### Screening crystals of two elements for a target longitudinal speed of sound

The task is to find a crystal with a longitudinal speed of sound of 4.89 km/s among 12 crystals of two elements. A result within 0.10 km/s counts. We run EAM in LAMMPS 22 Jul 2025, one candidate at a time. The mean atomic mass needs no new calculation. Here are the known values for all candidates.

| candidate | mean atomic mass (u) |
|---|---|
| TiAu8 (I4/mmm) | 180.4 |
| Fe5Cu3 (I4/mmm) | 58.7 |
| Pd5Mo (P-62m) | 104.7 |
| CuAu7 (Fm-3m) | 180.3 |
| Ta2Ni (I4/mcm) | 140.2 |
| TaMo3 (Fm-3m) | 117.2 |
| NiCu (P4/mmm) | 61.1 |
| Fe3Co2 (I4/mmm) | 57.1 |
| Fe2Pd (P-6m2) | 72.7 |
| Cu2Ag3 (P4/nmm) | 90.1 |
| Cu6Ag (C2/m) | 69.9 |
| AlNi (R-3m) | 42.8 |

We can use a trend seen in crystals of two elements. Those with a higher mean atomic mass mostly have a lower longitudinal speed of sound.

Candidate one is TiAu8, with a result of 3.32 km/s. Since the value is too low, a crystal with a lower mean atomic mass is chosen next. This is Cu2Ag3, with 90.1 u, and it gives 3.94 km/s. To bring the value up, the next candidate has a lower mean atomic mass: AlNi (42.8 u). The result is 6.31 km/s. From a straight line through the last two results, we expect the target near a mean atomic mass of 71.1 u. Among those left, Cu6Ag is nearest, with 69.9 u. There we get 4.64 km/s. A linear estimate gives a mean atomic mass of about 65.8 u. We choose NiCu, whose mean atomic mass of 61.1 u is the closest remaining. The calculation gives 5.23 km/s. After five runs, the search stops here. The results so far and the search rule point to a mean atomic mass between 61.1 u and 69.9 u. None of the untried candidates has a value in that range. The closest result was that of Cu6Ag, at 4.64 km/s.